This section determines the biaxial strain in the (010) plane at which the minimum direct gap of Ge2SeS (Pmn2_1) reaches 0.87 eV, within 0.01 eV, using LDA calculations in PySCF. The geometries used here come from an earlier relaxation with rev-vdW-DF2. Calculations are available only at the settings -1.5, -1, -0.5 and 0 %.

A first calculation at 0 % yields 1.00 eV. The value from the first run, made at the end of the available range, is too high. The search accordingly moves to the settings that remain on one side, beginning with −1 %, which gives 0.87 eV. With the result inside the tolerance, the search is complete after two runs.